This memo describes a search among 11 crystals of space group R3m for one with a band gap of 0.45 eV, within 0.10 eV. Candidates are calculated one by one with HSEsol in VASP 6.6.1. The calculations were performed on structures that had been relaxed beforehand with PBEsol. The mean atomic masses of the candidates are known beforehand and are tabulated below.

| candidate | mean atomic mass (u) |
|---|---|
| LiCoSeO | 40.2 |
| GaInSbAs | 95.3 |
| Y2ScInN4 | 49.2 |
| ZnPb4Te4Se | 148.4 |
| MnInBr3 | 81.9 |
| MgZn2S3 | 41.9 |
| ZnSn4Te4Se | 113.0 |
| Al2In3P5 | 55.3 |
| Hg2TeS | 140.2 |
| MnInCl3 | 55.2 |
| MnInF3 | 45.4 |

Among crystals of space group R3m, a higher mean atomic mass has in earlier results mostly gone with a smaller band gap. The choice of candidates is guided accordingly. The first candidate is LiCoSeO, whose band gap comes out as 2.53 eV. The result lies above the target, so GaInSbAs is taken next because of its higher mean atomic mass of 95.3 u. It gives 0.46 eV. This crystal meets the target of 0.45 eV within the tolerance and is the one sought.